The aim here is to find the strain along [100] under uniaxial stress at which the uniaxial stress of GeO2 (rutile) comes to -0.9 GPa, within 0.2 GPa. Each step is a WC calculation run in SIESTA. Calculations are available only at -1.6, -0.8, +0.8 and +1.6 %, so the answer has to be one of these settings.

A first calculation at -1.6 % yields -1.8 GPa.

-0.8 % is the next choice: the value is too low, and more stretching needs more tensile stress. It yields -1.0 GPa. Since this is within the tolerance of the target value, the search is complete after two runs.